Calculations with PBE in GPAW 26.7.0 are used to answer one question: at which biaxial strain in its plane does MoO3 (single layer) reach an ionisation energy of 8.24 eV, within 0.01 eV? A different method, PBEsol, was used to relax the structures first. Not every setting can be computed. The runs are limited to -1.2, 0, +1.2 and +2.4 %.

The first run, at 0 %, gives 8.26 eV. We are above the target so far. To learn which way to go, we calculate at +2.4 % as well, which gives 8.40 eV.

The direction was wrong. A run on the opposite side, at -1.2 %, gives 8.20 eV. The settings -1.2 % and 0 % are neighbours, and the target of 8.24 eV lies between their results. Neither result is within the tolerance, though. The closest is 0 %, with 8.26 eV. A straight line between the two results reaches the target at about -0.4 %.